### Determination of the pressure at which ZrPdF6 (R-3) attains a specified change in volume per atom

The aim is a change in volume per atom of -10.70 % (tolerance 0.40 %) for ZrPdF6 (R-3), to be reached by adjusting the pressure. All runs are carried out with SIESTA 5.4.2 at the PBEsol level. Only the settings 1.5, 3, 4.5 and 6 GPa can be used for runs.

A first calculation is made at 4.5 GPa, with the result -13.29 %.

Too low a value is obtained, and with one run alone the direction cannot be judged. A second run at 3 GPa gives -10.77 %.

The tolerance is met, and no further runs are needed. In all, two runs were made.